The question is which share of Pb replaced by Cd gives PbSe (rock salt) a lattice parameter a of 6.195 Å, to within 0.030 Å. I answered it with PBEsol calculations in CP2K. Runs are only available at 0, 25, 50, 75 and 100 %.

I started at 75 % and got 5.799 Å. That is too low, and one run doesn't tell which way to go, so I tried 25 %: 6.069 Å.

The last two runs, joined by a straight line, put the target near 2 %. The closest available, 0 %, gives 6.183 Å. That is close enough, so the search stops after three runs.